Calculations with LAK in VASP, one candidate at a time, should find which of 9 single layers has an ionisation energy of 4.809 eV within 0.070 eV. The crystal structures come from an earlier relaxation with LDA. Earlier calculations give the band gap of each candidate, as the following table lists.

| candidate | band gap (eV) |
|---|---|
| ZrSeS | 1.10 |
| HfSeS | 1.28 |
| Zr2PtSnS8 | 1.44 |
| GeSeS | 0.46 |
| ZrHf4S10 | 1.68 |
| GeS | 0.84 |
| GeSe | 0.76 |
| SnSeS | 1.56 |
| Zr2PtSnSe8 | 0.76 |

Among single layers, a larger band gap mostly goes with a higher ionisation energy, as earlier results show. The search uses this to choose its candidates.

The first candidate, GeS, gives 4.990 eV. A smaller band gap should bring the value down, so we try GeSe (0.76 eV) and find 4.797 eV. So the search ends here, with the crystal it looks for.